### Finding the biaxial strain in the (0001) plane that gives Si (P6_3/mmc) a chosen maximum zone-centre phonon frequency without LO shift

For Si (P6_3/mmc) I look for the biaxial strain in the (0001) plane at which the maximum zone-centre phonon frequency without LO shift comes to 495.0 cm⁻¹, within 0.9 cm⁻¹, using LDA calculations in the unnamed plane-wave code. Runs are possible at 0, +1.2, +2.4 and +3.6 %, and at no other settings.

To start, I take 0 % and get 507.8 cm⁻¹. My first run used a setting at one end of the range, and the value came out too high. That leaves settings on one side only, so I try +1.2 % next, which gives 501.2 cm⁻¹. If the value changed linearly, the target would be reached at about +2.3 %. The closest available setting is +2.4 %. It gives 495.5 cm⁻¹. That is within the tolerance, so I stop here.

The table below lists all the runs I have just described, in the order in which I made them.

```
strain (%)  max. phonon at Γ, no LO shift (cm⁻¹)
0                                          507.8
1.2                                        501.2
2.4                                        495.5
```